At which biaxial strain in the (0001) plane does the mean nearest-neighbour distance of Si2Ge3C (P3m1) reach 2.2459 Å within 0.0006 Å? Determined by calculations with GFN1-xTB in tblite. The available settings are limited to -1.5, -1, -0.5 and 0 %.

Starting at 0 %, the result is 2.2501 Å. −1 % comes next, because the value is too high and stretching a crystal usually moves its atoms apart. It yields 2.2422 Å. A straight line through the last two results points to about −0.53 %. The nearest setting, −0.5 %, gives 2.2461 Å. That matches 2.2459 Å within tolerance, and the search stops here, after three runs.